Among 13 crystals of space group P-3m1, a crystal is sought whose density equals 10.32 g/cm³, within 0.20 g/cm³. Each candidate is calculated in turn with r2SCAN in VASP 6.6.1.

For all candidates, the mean atomic mass is known already, as listed here.

```
candidate,mean atomic mass (u)
CaZn2Sb2,82.9
La2YAl3O9,39.4
CaZn2P2,46.6
SrCa2S3,44.0
ScAu2BiO4,89.0
SrAl2C2,33.1
CaZn2As2,64.1
Zr2SN2,48.5
Zr2NbN3,52.9
PdPtSe2,114.9
Cu5PdSn6,94.7
Ba3CaRu2O9,53.2
Hf2SiN4,63.0
```

Previous results show a trend within crystals of space group P-3m1: a higher mean atomic mass mostly goes with a higher density. The search uses this to choose.

The first candidate is CaZn2As2, with a calculated density of 5.10 g/cm³. Since the result falls short of the target, the next candidate is PdPtSe2, with a higher mean atomic mass of 114.9 u. Its result is 10.22 g/cm³. In total two runs were needed to find the crystal that was looked for.